To find a crystal with a band gap of 5.431 eV, within 0.200 eV, candidates from a set of 9 crystals of space group P2_1/c are calculated one by one. The calculations use HSE06@PBE in GPAW. Structural relaxation was done beforehand with PBE, and the values here were calculated on those structures. Below, the candidates are listed with their mean atomic mass, which did not need to be calculated for the search.

| candidate | mean atomic mass (u) |
|---|---|
| Li2SO4 | 15.7 |
| LuTaO4 | 70.0 |
| MgBeTe4 | 90.6 |
| YNbO4 | 41.0 |
| SrLiSbS3 | 52.1 |
| Na2ZnTe2 | 73.3 |
| CsGaSe3 | 87.9 |
| Mg3P2O8 | 20.2 |
| Sr2ZrHfO6 | 54.1 |

Among crystals of space group P2_1/c, earlier results suggest that the band gap mostly falls as the mean atomic mass rises. The search uses this to choose the next candidate.

1. The first candidate is MgBeTe4, and its band gap comes out as 1.044 eV.
2. Too low, so the next choice is YNbO4, whose mean atomic mass is lower (41.0 u). The result is 4.044 eV.
3. A linear estimate from the last two results places the target near a mean atomic mass of 18.1 u. The closest remaining candidate is Mg3P2O8, at 20.2 u. It gives 6.915 eV.

This search did not find a matching crystal in three runs. Its results, read together with the search rule, place the wanted mean atomic mass between 20.2 u and 41.0 u. No untried candidate has a mean atomic mass within those bounds. The closest value obtained was 4.044 eV, for YNbO4.